At what pressure is the mean nearest-neighbour distance of TaAsTe4 (Cmmm) equal to 2.7570 Å, within 0.0010 Å? We settle this with MACE-MPA-0 calculations in MACE. Calculations can be done at 0, 0.5, 1 and 2 GPa and at no other settings.

At 0 GPa, the first result is 2.7639 Å.

So far the result is too high. We know that pressure usually brings the atoms closer together. That points us to 1 GPa, and this run gives 2.7500 Å.

The last two runs, joined by a straight line, point to roughly 0.50 GPa. We take 0.5 GPa, the nearest option, which gives 2.7568 Å.

That is within the tolerance, so the search ends here after three runs.